Using GPAW with MS2, we go through 10 crystals of space group P-4m2 that contain oxygen, one at a time, to find a band gap of 0.438 eV within 0.080 eV. We took structures that had already been relaxed with r2SCAN. The table below gives the known mean atomic mass of each candidate.

\begin{tabular}{lr}
\hline
candidate & mean atomic mass (u) \\
\hline
HfSiO4 & 45 \\
HfSnO4 & 60 \\
HfGeO4 & 53 \\
Cs2K3NaTeO2 & 63 \\
LuTaO4 & 70 \\
HfTiO4 & 48 \\
Cs2K3LiTeO2 & 61 \\
ScTaO4 & 48 \\
YTaO4 & 56 \\
Cs2K3AgTeO2 & 72 \\
\hline
\end{tabular}

Among crystals of space group P-4m2 that contain oxygen, a higher mean atomic mass has mostly gone with a smaller band gap in earlier results, which helps us decide what to try.

Our first calculation is for HfGeO4, and it gives a band gap of 1.424 eV. That is too high, so the next candidate should have a higher mean atomic mass: Cs2K3NaTeO2, with 63 u. It gives 0.392 eV. With this result within the tolerance, we have found our crystal after two runs in total.